# Search over biaxial strain in the (001) plane for a set in-plane stress of W3Mo3B2P2 (Amm2)

The question is which biaxial strain in the (001) plane brings the in-plane stress of W3Mo3B2P2 (Amm2) to -7.91 GPa, within 0.80 GPa. Calculations with PBE in SIESTA answer it. The set of possible settings is limited to -2, -1, +1 and +2 %.

Run one is at -1 %. It gives -4.27 GPa. The value so far is too high. It is known that more stretching needs more tensile stress. This points to -2 %. The run there gave -8.25 GPa.

This matches the target within the tolerance. The search ends here. For an exact -7.91 GPa, interpolation between runs suggests about -1.91 %.